To find a crystal among 15 crystals that contain indium with a minimum direct gap of 0.465 eV (within 0.100 eV), I calculated candidates one at a time using HSEsol in the unnamed code. Before these runs, all structures were relaxed with PBE.

For all candidates, the mean atomic mass is known beforehand:

```
candidate  structure  mean atomic mass (u)
YGa2InN4          Cm                 49.90
InCuSe2        I-42d                 84.08
Y3In2N5         R-3m                 56.64
ScGaInN3        C2/c                 45.25
Sc3In2N5        R-3m                 43.45
Ti2InNi2P        R3m                 59.82
In4As3P         Cmm2                 89.38
GaInCdO4         R3m                 51.56
YSc2In2N5       Immm                 47.85
TaInO3           R32                 68.75
In2CdO4       spinel                 58.01
Sc3InN4       I4/mmm                 38.21
InBO3           R-3c                 34.73
GaIn2N3           Cm                 56.90
GaIn2P3           Cm                 65.38
```

For crystals that contain indium, earlier results suggest that a higher mean atomic mass usually comes with a smaller minimum direct gap, so the choice follows that trend.

First up is In2CdO4, which gives 2.319 eV.

That is too high, so a crystal with a higher mean atomic mass comes next: InCuSe2, whose mean atomic mass is 84.08 u. It gives 0.523 eV.

Close enough: this is the crystal that was wanted.